The target is a band gap of 2.8 eV, within 0.1 eV, among 9 crystals of space group I-4m2. The band gap is obtained for one candidate at a time from PBE calculations in CP2K.

The table below gives, for each candidate, the volume per atom from earlier calculations.

| candidate | volume per atom (Å³) |
|---|---|
| LuTaO4 | 14.416 |
| MgZn2O3 | 12.467 |
| GeSb2Te2Se2 | 30.520 |
| W4BS | 14.253 |
| MgCd2S3 | 25.534 |
| Hf2TiSiO8 | 11.582 |
| AlGa2As2N | 19.248 |
| SiGeO4 | 9.945 |
| Ga3Sb2P | 26.939 |

For crystals of space group I-4m2, earlier results indicate that the band gap is mostly smaller where the volume per atom is larger. The choice of the next candidate follows this.

1. The search begins with W4BS, which gives 0.0 eV.
2. As the value falls short of the target, the next candidate is chosen with a smaller volume per atom. This is SiGeO4 (9.945 Å³), which yields 2.8 eV.

This crystal is the one looked for, and no further candidates need to be examined.